It was to be determined at which biaxial strain in the (001) plane the volume per atom of Ni4Si3Ge (Pm) comes to 12.35 Å³ within 0.02 Å³. Calculations were performed with MACE at the MACE-MPA-0 level. No runs can be carried out except at -3, -2, -1 and 0 %.

A first calculation was made at 0 %, yielding 12.47 Å³. A value that is too high has been obtained up to this point. Since stretching a crystal usually gives it more volume, the setting -2 % is selected next, and the result is 12.25 Å³. A straight line through the last two runs reaches the target at about -1.1 %. The nearest available setting, -1 %, was used next and gave 12.36 Å³. This lies within the tolerance, and the search is ended.

The following table lists every run in the sequence in which it was carried out.

| strain (%) | volume per atom (Å³) |
|---|---|
| 0 | 12.47 |
| -2 | 12.25 |
| -1 | 12.36 |